Target: a minimum direct gap of 0.879 eV, with a tolerance of 0.100 eV, from a pool of 12 crystals of three elements. We calculate candidates one by one with PBE+D3 in GPAW 26.7.0. The atoms sit where a prior PBE relaxation put them.

For all candidates the mean atomic mass is known in advance:

| candidate | mean atomic mass (u) |
|---|---|
| Si3SnO8 (P2/m) | 27.58 |
| AlIn3O6 (Cm) | 46.74 |
| MgSiP2 (I-42d) | 28.58 |
| ZnHg2Te3 (C2) | 141.56 |
| Si3GeO8 (P2/m) | 23.74 |
| Cs2SnI6 (Fm-3m) | 127.33 |
| SiGeO4 (P2_1) | 27.45 |
| CsKTe3 (Cmc2_1) | 110.96 |
| GaAlAs2 (P-4m2) | 61.64 |
| MgSn3O4 (Cm) | 55.55 |
| Ga3As2P (Imm2) | 65.00 |
| AlGaSe3 (C2/m) | 66.72 |

The choice follows a trend seen for crystals of three elements. Earlier results show that a higher mean atomic mass mostly comes with a smaller minimum direct gap.

First up is SiGeO4, which gives 4.331 eV. Too high. We move to a higher mean atomic mass and take Cs2SnI6, with 127.33 u, which gives 0.258 eV. The linear estimate from the last two results is a mean atomic mass of about 112.10 u. Of those left, CsKTe3 is nearest at 110.96 u: 0.519 eV. The result falls short, so we pick Ga3As2P, whose mean atomic mass is lower at 65.00 u. We get 0.649 eV. That is too low, so the next pick has a lower mean atomic mass: MgSn3O4, at 55.55 u. It gives 1.299 eV. Fit a straight line to the last two results and the target falls at a mean atomic mass of roughly 61.66 u. We take GaAlAs2, with 61.64 u, and get 0.890 eV. That matches the target 0.879 eV within the tolerance, so this is the crystal we wanted.